**Selecting by band gap among crystals that contain aluminium**

Among 11 crystals that contain aluminium, I wanted to find one with a band gap of 3.564 eV, allowing 0.200 eV. Rather than calculating all of them, I computed the band gap with B3LYP in VASP 6.6.1 for one candidate after another. The geometries come from an earlier relaxation with PBEsol.

The table below gives the mean atomic mass of every candidate, which was known before the search began.

```
candidate      structure  mean atomic mass (u)
AlGaIn4N6             Pm                    53
Al2GaInO6             R3                    33
Al3GaInSb5            Pm                    87
La2YAlO6            Amm2                    49
Y2ScAlO6              R3                    35
AlAs         zinc blende                    51
AlGa2As3            Imm2                    65
AlSb         zinc blende                    74
Sc3AlGaBN6            Cm                    27
Al4AsP3             Amm2                    34
Al3Ga2InSb6           Cm                    89
```

To choose among the candidates, I rely on a trend seen in earlier results for crystals that contain aluminium: where the mean atomic mass is higher, the band gap is mostly smaller.

The first candidate is AlSb, with a band gap of 2.431 eV. Since the value falls short of the target, the next candidate should have a lower mean atomic mass. I chose AlGaIn4N6 (53 u) and obtained 1.632 eV. Contrary to expectation, AlGaIn4N6 moves the result away from the target. The mean atomic mass is thus only a partial guide, but I keep to the search. Since the value falls short of the target, the next candidate should have a lower mean atomic mass. I chose Sc3AlGaBN6 (27 u) and obtained 3.603 eV. That matches the target of 3.564 eV, and the search among the crystals is complete.